The task was to determine at which biaxial strain in the (0001) plane Ge3N4 (P6_3/m) has a band gap of 3.13 eV to within 0.02 eV. I answered it with GLLB-SC runs in GPAW. Structural relaxation was done separately, with PBEsol, before these runs. My runs are restricted to a fixed set of settings, namely 0, +0.5, +1 and +1.5 %.

I began with a run at 0 %, which gave 3.42 eV.

I started at the end of the available range and got a value that was too high. That leaves only the settings on one side, and I continued with +1 %, which gave 3.12 eV.

The result lies within the tolerance of the target, so no further runs are needed.

I estimate by interpolation that exactly 3.13 eV is reached at about +0.967 %.